Searching crystals that contain gallium for a wanted minimum direct gap

Goal: a minimum direct gap of 0.59 eV, within 0.04 eV. Candidates: 15 crystals that contain gallium. Method: r2SCAN+D4 in VASP, one candidate per run. Geometry: relaxed with PBE+D3(BJ) before the calculations shown here. We already have the mean atomic mass for all candidates. They are listed here.

```
candidate           mean atomic mass (u)
GaBiTeSe2 (R3m)                   112.85
Ga2TeSe (R3m)                      86.50
GaIn3Se4 (Pm)                      91.26
GaInTe2 (P-6m2)                   109.94
GaIn3TeSe3 (P3m1)                  97.34
GaIn3Se3S (Cm)                     85.39
Ga3InTe4 (P3m1)                   104.30
GaIn3Te2Se2 (P3m1)                103.42
GaTe (P-6m2)                       98.66
Ga3InSe3S (P3m1)                   74.12
Ga4Se3S (P3m1)                     68.48
Al2Ga2Se3S (P3m1)                  57.80
GaInTe2 (R3m)                     109.94
GaSe (R3m)                         74.35
Ga3InTe2Se2 (P3m1)                 92.14
```

Earlier results for crystals that contain gallium give a useful rule. A higher mean atomic mass mostly comes with a smaller minimum direct gap. So the mean atomic mass guides the choice.

1. For Ga3InSe3S, the first candidate, the minimum direct gap is 1.11 eV.
2. The result is above the target. Next: a crystal with a higher mean atomic mass, namely Ga3InTe2Se2 (92.14 u). Result: 0.72 eV.
3. A straight line through the last two results puts the target at a mean atomic mass of about 98.15 u. Of the remaining candidates, GaTe comes nearest (98.66 u). It gives 0.87 eV.
4. For GaTe, the value moved the wrong way. The mean atomic mass alone does not decide the result. We continue. Since the result is too high, we choose a crystal with a higher mean atomic mass. This is GaInTe2 (P-6m2), at 109.94 u. Its result is 0.59 eV.

That matches the target. The search stops here.